At which shear strain between [010] and [001] does the mean nearest-neighbour distance of InCuPI (I2_12_12_1) reach 2.4597 Å, within 0.0007 Å? You answer this with MACE-MPA-0 calculations in MACE. You can run the calculation only at 0, +1.5, +3 and +4.5 %.

The first run, at +1.5 %, gives 2.4646 Å. The value is above the target. A single run gives no direction, so you try 0 % next and get 2.4694 Å. A straight line through the two latest points meets the target at roughly +3.0 %. At +3 %, the nearest setting, the result is 2.4599 Å. The value is within the tolerance, and the search ends after three runs.

The table below lists every run described above, in the order in which they were made.

```
strain (%)  mean nearest-neighbour distance (Å)
1.5                                      2.4646
0                                        2.4694
3                                        2.4599
```